We want to find the strain along [001] under uniaxial stress at which Ga3In3As5N (Pm) has a uniaxial stress of -0.846 GPa, within 0.200 GPa. The runs are done with PBEsol in VASP 6.6.1. Keep in mind that calculations are available only at -1.6, -0.8, +0.8 and +1.6 %, so the answer has to be one of these settings.

A first run at -1.6 % gives -1.888 GPa.
So far the result is too low. Recall that more stretching needs more tensile stress. Following that, we try +0.8 % next and obtain 0.917 GPa.
Drawing a straight line through the last two results, we expect the target at about -0.71 %. The nearest setting we can use is -0.8 %, and it gives -0.943 GPa.
That is within the tolerance, which ends the search after three runs.